At which biaxial strain in the (001) plane does the static permittivity of CaO (rock salt) come to 22, within 1? We settle this by calculations with PBE in VASP 6.6.1. Calculations are available only at the following settings: 0, +1, +2 and +3 %.

We begin at 0 % and obtain 16. The opening run was placed at the edge of the range of settings. Its result fell short of the target, which leaves only the settings on one side to explore. Moving to +2 % gives 19. That moved in the right direction without reaching the target. A run further on, at +3 %, gives 22. The result lies within the tolerance of the target value, so no further runs are needed.